The aim here is to find the biaxial strain in the (100) plane at which TiNbO4 (Pmn2_1) has an in-plane stress of 3.74 GPa, within 0.70 GPa, using SevenNet-l3i5 calculations in SevenNet 0.13.0. Only the settings -2.4, -1.2, +1.2 and +2.4 % are available for runs in this workflow.

At +2.4 %, the initial run yields 6.97 GPa. At this point the result is too high. It is known that more stretching needs more tensile stress, so the search moves to +1.2 %, obtaining 3.65 GPa. At +1.2 % the result, 3.65 GPa, lies within tolerance of the target of 3.74 GPa, and the search ends after two runs.